This entry determines, by calculations with GLLB-SC in GPAW, the biaxial strain in the (001) plane that brings the minimum direct gap of ZnS (zinc blende) to 3.649 eV within 0.010 eV. All structures used here had first been relaxed with PBEsol. Results can be obtained at 0, +0.8, +1.6 and +2.4 % and at no other setting.

The initial run is made at 0 % and gives 3.742 eV. At the extreme setting used first, the value was too high. This leaves only the settings on one side to be tried. The run at +0.8 % gives 3.650 eV. The result meets the target within the tolerance, and the search stops here, after two runs.